This search seeks the strain along [110] under uniaxial stress at which the volume per atom of MnFePt6 (P4/mmm) equals 14.49 Å³ within 0.01 Å³, computed with PBEsol in VASP 6.6.1. The accessible settings are restricted to 0, +0.5, +1 and +1.5 %.

The run at +0.5 % returns 14.46 Å³. The current value is too low, and stretching a crystal usually gives it more volume. The search therefore moves to +1 %, with 14.49 Å³. With this result within tolerance, the search for 14.49 Å³ ends.